Searching among films with (001) faces that contain antimony for a chosen work function

The aim is to find which of 9 films with (001) faces that contain antimony has a work function of 4.712 eV, within 0.030 eV. The work function is calculated for one candidate at a time, with PBEsol in the unnamed plane-wave code. Earlier calculations provide the mean nearest-neighbour distance of the candidates. The following table summarises them.

| candidate | crystal structure | film | mean nearest-neighbour distance (Å) |
|---|---|---|---|
| AuSn2Sb2(001) | C2/c | 9.8 Å | 2.759 |
| ThSb(001) | rock salt | 18.9 Å | 3.105 |
| RhSb2(001) | P2_1/c | 9.0 Å | 2.555 |
| Ni3Sn2Sb2(001) | C2/m | 15.3 Å | 2.555 |
| NiSbS(001) | P2_13 | 11.7 Å | 2.352 |
| InAu3Sb2(001) | I4/mmm | 8.6 Å | 2.740 |
| LaSb(001) | rock salt | 16.4 Å | 3.193 |
| Cu2Ag2SnSb(001) | – | 13 Å, Sb at the surface | 2.686 |
| NiSbSe(001) | P2_13 | 12.1 Å | 2.433 |

Among films with (001) faces that contain antimony, a larger mean nearest-neighbour distance mostly goes with a smaller work function, as earlier results show. The search uses this to choose the next candidate.

1. The first calculation is for InAu3Sb2(001). It yields a work function of 4.634 eV.
2. Being below the target, this calls for a candidate with a smaller mean nearest-neighbour distance. Cu2Ag2SnSb(001), at 2.686 Å, gives 4.732 eV.

The result meets the target of 4.712 eV within the tolerance. This crystal is the one sought, and the search ends after two runs.